The question is which of 13 point defects in crystals that contain titanium has a defect formation energy of 5.14 eV, within 0.20 eV. We calculate the defect formation energy one candidate at a time with MACE-MPA-0 in MACE.

Earlier calculations give the following outward shift of the neighbours for each candidate.

\begin{tabular}{lrrr}
\hline
candidate & crystal structure & defect & mean outward shift of neighbours (Å) \\
\hline
Ti2Al12WMo & I4/mmm & Al-on-Ti antisite, cell of 32 atoms & 0.03 \\
MgTi2GeO6 & R3 & Mg vacancy, cell of 39 atoms & 0.06 \\
HfTiGe2O8 & Immm & Ge vacancy, cell of 35 atoms & 0.20 \\
HfTiN & Pmn2\_1 & Ti vacancy, cell of 23 atoms & 0.09 \\
HfTiC2 & P4/mmm & Ti-on-Hf antisite, cell of 32 atoms & -0.04 \\
HfTiAl4O10 & Amm2 & O vacancy (next to 3 Al and 1 Ti), cell of 47 atoms & 0.17 \\
HfTi3CN3 & R3m & Ti-on-Hf antisite, cell of 32 atoms & -0.04 \\
Ti4HgPbC2 & P-6m2 & C vacancy, cell of 31 atoms & 0.07 \\
Ba2SrTi3O9 & P4mm & O vacancy (site 6 of 6), cell of 29 atoms & 0.36 \\
TiBeB & P-6m2 & Ti-on-Be antisite, cell of 24 atoms & 0.15 \\
Ti8C5 & R-3m & Ti vacancy (4-fold site), cell of 25 atoms & 0.06 \\
Ti4ZnSiC2 & P-6m2 & Ti vacancy (site 1 of 2), cell of 31 atoms & 0.06 \\
TiSiC2 & P3m1 & C vacancy (site 2 of 6), cell of 35 atoms & -0.09 \\
\hline
\end{tabular}

Within point defects in crystals that contain titanium, the defect formation energy is mostly higher when the outward shift of the neighbours is larger, based on earlier results. We lean on that here. Our first run is on the C vacancy in TiSiC2, which gives 0.80 eV. Below target, so on to the Ti vacancy in HfTiN, where the outward shift of the neighbours is larger (0.09 Å). It gives 3.38 eV. A straight line through the last two results puts the target at an outward shift of the neighbours of about 0.21 Å. Of the crystals left, the Ge vacancy in HfTiGe2O8 comes nearest, at 0.20 Å, and it gives 10.03 eV. The straight line through the two most recent results hits the target at about 0.12 Å in outward shift of the neighbours. Nearest remaining is the Ti-on-Be antisite in TiBeB, at 0.15 Å, giving 3.80 eV. Linear estimate from the last two results: an outward shift of the neighbours of about 0.16 Å. Among the candidates left, the O vacancy in HfTiAl4O10 is closest (0.17 Å) and gives 5.24 eV. This is the crystal we were looking for, so the search stops after five runs.